### Locating the strain along [11-20] under uniaxial stress at which BN (R3m) reaches the wanted uniaxial stress

We look for the strain along [11-20] under uniaxial stress that gives BN (R3m) a uniaxial stress of -9.111 GPa, to within 2.000 GPa, using r2SCAN+rVV10 in VASP. The only settings we can calculate are -2, -1, +1 and +2 %.

The run at -2 % gives -18.657 GPa. The value so far is too low. Since more stretching needs more tensile stress, the next run moves to +1 %, which gives 8.683 GPa.

The linear estimate from the last two runs points to -1.0 %. We run at -1 %, the closest setting we have, and get -9.111 GPa. This meets the target of -9.111 GPa, so no further runs are needed.